### Matching a wanted maximum zone-centre phonon frequency without LO shift within crystals that contain tin

Which of 10 crystals that contain tin has a maximum zone-centre phonon frequency without LO shift of 310 cm⁻¹, within 20 cm⁻¹? The maximum zone-centre phonon frequency without LO shift is calculated with PBE+D3 in CP2K 2026.2, one candidate at a time.

Values of mean nearest-neighbour distance for the candidates, taken from earlier calculations:

| candidate | mean nearest-neighbour distance (Å) |
|---|---|
| SnO (P4/nmm) | 2.270 |
| SnSe2 (CdI2 type) | 2.756 |
| GeSn2Sb (Cm) | 2.862 |
| CdSnN2 (P-4m2) | 2.153 |
| SiSn3C4 (P-43m) | 2.033 |
| ZnSnSeC (I2_12_12_1) | 2.228 |
| SnSeS (P2/m) | 2.666 |
| Ge9Sn (Imm2) | 2.511 |
| Sn4SeS7 (P3m1) | 2.623 |
| GaGeSn2 (Cm) | 2.769 |

In earlier results for crystals that contain tin, the maximum zone-centre phonon frequency without LO shift is mostly lower where the mean nearest-neighbour distance is larger. Candidates are chosen accordingly.

First candidate: SiSn3C4, giving 672 cm⁻¹.

Too high, hence a larger mean nearest-neighbour distance. Sn4SeS7, at 2.623 Å, gives 321 cm⁻¹.

The result is within the tolerance, and this crystal is the one sought.